Matching a set density of states near the Fermi level within crystals of two elements

Using RPBE+SOC in Elk, the density of states near the Fermi level is calculated candidate by candidate until one of the 10 crystals of two elements comes within 0.03 states/eV per atom of 0.67 states/eV per atom. For the crystal structures, a prior relaxation with PBE was used. Already available for all candidates is the mean atomic mass, given in this table.

```
candidate   structure  mean atomic mass (u)
CdPt3      Cu3Au type                 174.4
FePt        CsCl type                 125.5
InPt3      Cu3Au type                 175.0
GaPt3      Cu3Au type                 163.7
Ru3Si           Fm-3m                  82.8
FeNi        CsCl type                  57.3
AlPt3      Cu3Au type                 153.1
Mo3Si           Fm-3m                  79.0
Fe3Si           Fm-3m                  48.9
Pt3Sn      Cu3Au type                 176.0
```

Guided by earlier results for crystals of two elements, the search assumes that a higher mean atomic mass mostly means a lower density of states near the Fermi level.

1. The search begins with FeNi, which gives 1.57 states/eV per atom.
2. That is too high, so a crystal with a higher mean atomic mass comes next: Pt3Sn, with 176.0 u. It gives 0.29 states/eV per atom.
3. A straight line through the last two results puts the target at a mean atomic mass of about 140.8 u. Of the remaining candidates, AlPt3 comes nearest (153.1 u), and it gives 0.66 states/eV per atom.

The target of 0.67 states/eV per atom is met by AlPt3, at 0.66 states/eV per atom, and the search ends after three runs.